Target: mean nearest-neighbour distance of ZrSnO4 (Cmmm) at 2.0293 Å ± 0.0030 Å. Variable: biaxial strain in the (010) plane. Method PBEsol, program VASP. Runs are available only at -3, -2, -1 and 0 %.

At 0 %: 2.0797 Å. -1 % was chosen next because stretching a crystal usually moves its atoms apart and the value so far is too high. It gives 2.0619 Å. From a linear fit to the last two runs, target near -2.8 %. Closest setting -3 % gives 2.0273 Å. This is within the tolerance around the target of 2.0293 Å, so the search ends here after three runs.